The question for HfTiN2 (P3m1) is at which strain along [1-100] under uniaxial stress its transverse strain reaches -0.289 %, within 0.030 %. We are answering it with MACE-MPA-0 calculations in MACE. Only -1, -0.5, +0.5 and +1 % are open to us as settings for the runs.

First up is the run at -0.5 %, which gives 0.143 %. So far the result is too high. Since a crystal that is stretched in one direction usually shrinks across it, we moved to +0.5 % next, and that gave -0.140 %. The linear estimate from the two most recent runs is about +1.03 %, so we went to the nearest available setting, +1 %. That gives -0.279 %. This is close enough to the target of -0.289 %, and we stop after three runs.

For reference, the full set of runs follows in the order they were carried out.

| strain (%) | transverse strain (%) |
|---|---|
| -0.5 | 0.143 |
| 0.5 | -0.140 |
| 1 | -0.279 |